To find a crystal with an electron affinity of 5.3 eV within 0.1 eV among 12 films with (001) faces, candidates are calculated one after another with r2SCAN in VASP 6.6.1. The table below lists the band gap of every candidate, taken from earlier calculations.

```
candidate       crystal structure    film  band gap (eV)
AgReO4(001)                I4_1/a  11.3 Å          2.196
Ga2O3(001)                   C2/m  22.6 Å          1.702
YVO4(001)                  I4_1/a   5.6 Å          3.510
CaTiO3(001)                  Pnma   8.0 Å          2.637
ZrTiO4(001)                  P2_1  10.3 Å          3.055
CaCl2(001)                   Pnnm   4.1 Å          6.299
Li2TiF6(001)             P4_2/mnm   9.1 Å          5.190
Sc2TaNbO8(001)               Immm   3.4 Å          2.570
SiO2(001)                  rutile   8.0 Å          3.389
Cs3HF2(001)                  Immm   6.4 Å          3.348
CaI2(001)                    Pnnm   9.1 Å          4.367
HfTe2(001)                  Fd-3m   8.4 Å          0.279
```

Earlier results for films with (001) faces show that those with a larger band gap mostly have a smaller electron affinity, and this guides the choice of candidates.

Calculation starts with Li2TiF6(001), whose electron affinity comes out at 3.7 eV.

The value is too low, which points to a smaller band gap. The next candidate, YVO4(001) at 3.510 eV, gives 4.1 eV.

The next candidate, Sc2TaNbO8(001), has a smaller band gap of 2.570 eV, chosen because the last result was too low. Its result is 4.1 eV.

Since the result falls short of the target, the next choice is Ga2O3(001), whose band gap of 1.702 eV is smaller. It yields 5.4 eV.

This crystal is the one sought, which ends the search after four runs.